At which thickness of a film with (11-20) faces does the surface energy of KYF4 (R-3m) reach 0.32 J/m², within 0.01 J/m²? Calculations with PBE in Quantum ESPRESSO 7.5 answer this. The data set covers 4, 6, 8.1 and 10.1 Å and no other settings.

We start at 4 Å. This gives 0.24 J/m². At the end setting of the first run, the value was too low. So the search can only move one way. 8.1 Å comes next, with a result of 0.34 J/m². The target lies between the results at 4 Å and 8.1 Å. So the next run is at 6 Å, between them. It gives 0.32 J/m². That is within the tolerance. In total the search took three runs.